This entry searches 10 point defects in crystals that contain sulfur for one with a change in volume per atom of 1.1 %, within 0.2 %. Candidates are calculated one by one with PBE+D3(BJ) in VASP 6.6.1.

Distance to the site's neighbours for each candidate, from earlier calculations:

```
candidate,crystal structure,defect,mean distance to neighbours (Å)
Mo2TeSe2S,P3m1,12.5% Sb,2.822
NbWSeS3,P3m1,"Mo-doped, cell of 24 atoms",2.472
W3MoSe4S4,P3m1,"Bi-doped, cell of 36 atoms",2.887
Sn4Se7S,P3m1,"Cl-doped, cell of 36 atoms",2.808
PtTeS,P3m1,11.1% Sb,2.630
HfSeS,P3m1,11.1% Bi,3.025
TiSn2Se4S2,P3m1,12.5% Nb,2.493
MoSeS,Pm,"I-doped, cell of 24 atoms",2.760
ZrTi2SnS8,C2/m,6.25% Cl,2.684
TaMoSe3S,P3m1,"P-doped, cell of 24 atoms",2.442
```

Earlier results for point defects in crystals that contain sulfur show that a larger distance to the site's neighbours mostly goes with a larger change in volume per atom. This guides the choice.

Run 1 is I-doped MoSeS. Its change in volume per atom comes out as 1.6 %.

Above the target. A smaller distance to the site's neighbours is needed, so ZrTi2SnS8 with 6.25% Cl comes next, with 2.684 Å. Its result is 1.2 %.

This is the one that was looked for, with the target of 1.1 % met.